We run VASP with PBE at several values of the biaxial strain in the (001) plane until the mean nearest-neighbour distance of Fe2Ni5Pt (Pmmm) lies within 0.0020 Å of 2.5038 Å. We restrict the calculations to the settings -3, -2, -1 and 0 %, since the setup admits no others.

We start at 0 % and obtain 2.5164 Å.

The current value is too high. Since stretching a crystal usually moves its atoms apart, the search moves to −2 %, which gives 2.5051 Å.

The run at −2 % yields 2.5051 Å, which lies within the tolerance. The search ends after two runs.